The aim is a crystal among 9 crystals of three elements whose maximum zone-centre phonon frequency without LO shift is 302 cm⁻¹, within 20 cm⁻¹. The maximum zone-centre phonon frequency without LO shift is obtained with PBEsol in VASP 6.6.1 for one candidate after another.

The following values of volume per atom come from earlier calculations on the candidates.

```
candidate,structure,volume per atom (Å³)
Cd3SeS2,P3m1,25.9
Al2CoW,P4/mmm,13.2
HfNF,half-Heusler,11.1
AlAuTe2,I-42d,29.5
W3MoO12,Pmm2,13.9
Al5SbAs4,R3m,24.1
CoRu3Si8,Pm-3m,14.2
KCuO2,Cmcm,17.3
LiNbO3,Amm2,12.3
```

Earlier results for crystals of three elements show that those with a larger volume per atom mostly have a lower maximum zone-centre phonon frequency without LO shift. This trend guided the choice of candidates.

The first candidate is LiNbO3, with a maximum zone-centre phonon frequency without LO shift of 710 cm⁻¹.

Too high, so the search moves to a larger volume per atom. Al5SbAs4, with 24.1 Å³, gives 379 cm⁻¹.

A straight line through the last two points suggests a volume per atom of about 26.8 Å³, so Cd3SeS2, with 25.9 Å³, is next. It gives 291 cm⁻¹.

This crystal meets the target of 302 cm⁻¹, so the search stops here.